### The pressure needed for a given elastic constant C12 of HgTe (zinc blende)

To find the pressure at which HgTe (zinc blende) has an elastic constant C12 of 77.3 GPa within 2.0 GPa, runs at several settings are calculated with PBEsol in VASP. Calculations are available only at 0, 2, 4, 6 and 8 GPa.

Starting at 0 GPa, the result is 36.6 GPa. At the first setting, which lies at the edge of the range, the value was too low. The search continues on the only side left, with 4 GPa, and the result is 57.4 GPa.

By a linear estimate from the last two runs, the target lies at about 7.8 GPa. The closest setting that can be used is 8 GPa, and it gives 77.0 GPa. This meets the target of 77.3 GPa within the tolerance, which ends the search.